This section determines the biaxial strain in the (001) plane at which PHF2 (P2_12_12_1) attains a density of 2.55 g/cm³, within 0.01 g/cm³, using vdW-DF-cx calculations carried out in SIESTA. Calculations are available at -2.25, -1.5, -0.75 and 0 % and at no other settings.

The first run, at 0 %, gives 2.45 g/cm³. It is known that stretching a crystal usually lowers its density. Given a value that is too low, the search turns to −0.75 %, where the result is 2.48 g/cm³. A linear estimate from the last two results puts the target near −2.50 %. The closest setting that can be used is −2.25 %, where the result is 2.55 g/cm³. Since this falls within the tolerance, the search is complete.